### Density screening of crystals of the CsCl type

Goal: pick, from 10 crystals of the CsCl type, a crystal with a density of 5.064 g/cm³ within 0.200 g/cm³. The density comes from PET-OMat-S runs in UPET 0.3.1, one candidate at a time. The table below lists the known mean atomic mass of each candidate.

```
candidate  mean atomic mass (u)
MnAu                      126.0
InNi                       86.8
GaNi                       64.2
LiMn                       30.9
ScCd                       78.7
AlNi                       42.8
LuMg                       99.6
AlIn                       70.9
ZrPb                      149.2
ZrCu                       77.4
```

For crystals of the CsCl type, earlier results link a higher mean atomic mass to a higher density in most cases, and the search follows this trend.

The first calculation, for ScCd, returns a density of 5.864 g/cm³.

Above target. Next comes AlIn, with a lower mean atomic mass (70.9 u), and the result is 5.176 g/cm³.

This crystal fits the target of 5.064 g/cm³, and the search stops here.